Which uniaxial strain along x gives ZnSnAs2 (chalcopyrite) a volume per atom of 25.41 Å³, allowing 0.04 Å³? The answer comes from calculations with PBEsol, run in the unnamed code. Runs can only be done at 0, +0.75, +1.5, +2.25 and +3 %. Nothing in between is available.

The first run, at 0 %, gives 25.02 Å³. We know that stretching a crystal usually gives it more volume. With the value so far too low, the next setting to try is +0.75 %. It gives 25.20 Å³. From a linear estimate through the last two points, the target lies near +1.63 %. The closest available setting, +1.5 %, yields 25.39 Å³. This meets the tolerance, which ends the search after three runs.